We searched 13 crystals that contain lithium for an effective hole mass of 0.251 mₑ within 0.060 mₑ, calculating one candidate at a time with r2SCAN in the unnamed plane-wave code.

From earlier calculations, the candidates have the following minimum direct gaps:

```json
[
  {"candidate": "Cs2LiSbI6", "structure": "Fm-3m", "minimum direct gap (eV)": 2.42},
  {"candidate": "LiInTe2", "structure": "R3m", "minimum direct gap (eV)": 0.37},
  {"candidate": "LiScCo4Se8", "structure": "F-43m", "minimum direct gap (eV)": 1.10},
  {"candidate": "LiAl3As2Se2", "structure": "P-4m2", "minimum direct gap (eV)": 2.26},
  {"candidate": "Li4Zn4AsP3", "structure": "P-43m", "minimum direct gap (eV)": 1.34},
  {"candidate": "LiGaSeS", "structure": "I2_12_12_1", "minimum direct gap (eV)": 3.15},
  {"candidate": "Na4LiH5", "structure": "I4/mmm", "minimum direct gap (eV)": 4.49},
  {"candidate": "LiAu7O4", "structure": "C2/m", "minimum direct gap (eV)": 0.72},
  {"candidate": "LiAlCo4Se8", "structure": "F-43m", "minimum direct gap (eV)": 0.96},
  {"candidate": "LiNbO3", "structure": "R-3", "minimum direct gap (eV)": 4.43},
  {"candidate": "LiScO2", "structure": "R-3m", "minimum direct gap (eV)": 4.41},
  {"candidate": "LiGaSe2", "structure": "I-42d", "minimum direct gap (eV)": 2.70},
  {"candidate": "BaLiLuTeO6", "structure": "F-43m", "minimum direct gap (eV)": 3.90}
]
```

Following earlier results for crystals that contain lithium, in which a larger minimum direct gap mostly came with a larger effective hole mass, the choice is made accordingly. First up is LiScO2: 1.175 mₑ. Too high. Next is LiAl3As2Se2, with the smaller minimum direct gap of 2.26 eV, giving 0.470 mₑ. The last two results, joined by a straight line, suggest a minimum direct gap of roughly 1.59 eV. The remaining candidate nearest to it, Li4Zn4AsP3 at 1.34 eV, yields 0.226 mₑ. The target, 0.251 mₑ, is met within tolerance, so the search ends with this crystal after three runs.